## Screening crystals with the spinel structure for a crystal with a given mean nearest-neighbour distance

Using PET-MAD-S 1.6 in UPET 0.3.1, we calculate the mean nearest-neighbour distance of 16 crystals with the spinel structure one by one until a value of 1.9805 Å, within 0.0300 Å, turns up. Here are the candidates with their known mean atomic masses:

| candidate | mean atomic mass (u) |
|---|---|
| Na2WO4 | 42 |
| MgIn2O4 | 45 |
| In2CdS4 | 67 |
| Al2CdS4 | 42 |
| Mg2GeO4 | 26 |
| Ga2CdO4 | 45 |
| In2CdO4 | 58 |
| Na2WS4 | 51 |
| FeNi2S4 | 43 |
| CaY2Se4 | 76 |
| ZnGa2O4 | 38 |
| ZnIn2S4 | 60 |
| ZnIn2O4 | 51 |
| V2GaO4 | 34 |
| Co2NiS4 | 44 |
| ZrHf2N4 | 72 |

The choice is guided by earlier results for crystals with the spinel structure, where a higher mean atomic mass mostly went along with a larger mean nearest-neighbour distance.

The first candidate is V2GaO4, with a mean nearest-neighbour distance of 1.8877 Å.

Because the result is too low, ZnGa2O4 is calculated next. Its mean atomic mass of 38 u is higher, and it yields 1.9757 Å.

This is the crystal we were looking for, so the search ends here.